We now seek, among 13 crystals of space group I4/mmm, a crystal with an elastic constant C33 of 129 GPa, allowing 9 GPa. The elastic constant C33 is obtained with MACE-MPA-0 in MACE for one candidate after another.

Previous calculations provide the volume per atom for all candidates. They are shown in the table that follows.

| candidate | volume per atom (Å³) |
|---|---|
| MgAu2 | 18.2 |
| Co2Si2Ge | 14.0 |
| Zn2AlCu5 | 12.7 |
| Sc4Sb2O | 20.0 |
| Ag2HgO2 | 16.5 |
| Hf2TaC3 | 12.0 |
| Rb2Li2Br2O | 25.3 |
| Al4Sn | 18.7 |
| Y2CoO4 | 12.3 |
| NiAuSn | 17.8 |
| Ta2Ag3 | 17.6 |
| Ta3Cu4 | 14.7 |
| Fe4Ni4Ir | 11.9 |

Within crystals of space group I4/mmm, earlier results show a larger volume per atom mostly paired with a lower elastic constant C33, and this is what guides the choice here. Starting with Hf2TaC3, we find an elastic constant C33 of 665 GPa. The result lies above the target. We therefore turn to a crystal with a larger volume per atom, namely Sc4Sb2O (20.0 Å³), and obtain 121 GPa. This crystal is therefore the one we were looking for.